The aim is to find, among 11 crystals with the rock-salt structure, a crystal whose refractive index is 1.881 within 0.040. Each candidate is calculated in turn with PBE+D3 in Quantum ESPRESSO 7.5.

Earlier calculations give the minimum direct gap of each candidate, as listed below.

| candidate | minimum direct gap (eV) |
|---|---|
| CaS | 3.15 |
| LiI | 4.42 |
| SrS | 2.94 |
| KH | 3.44 |
| SrSe | 2.77 |
| LiF | 9.35 |
| SrTe | 2.41 |
| NaCl | 5.07 |
| NaH | 4.74 |
| MgS | 3.76 |
| CaTe | 2.54 |

Within crystals with the rock-salt structure, minimum direct gap and refractive index mostly move in opposite directions in earlier results, with a larger minimum direct gap giving a lower refractive index. This guides which candidate comes next.

CaS comes first. Its refractive index is 2.244. That is too high, so a crystal with a larger minimum direct gap comes next: NaCl, with 5.07 eV. It gives 1.582. A linear estimate puts the target near a minimum direct gap of 4.20 eV, so LiI, the nearest remaining at 4.42 eV, comes next. The result is 2.061. The last two results, joined by a straight line, suggest a minimum direct gap of about 4.66 eV. Among the remaining crystals, NaH at 4.74 eV is closest. It gives 1.772. Going by the results so far and the rule that guided the search, the wanted crystal should have a minimum direct gap between 4.42 eV and 4.74 eV. None of the untried candidates lies in that range, so the search ends here. The closest result came from NaH, with 1.772.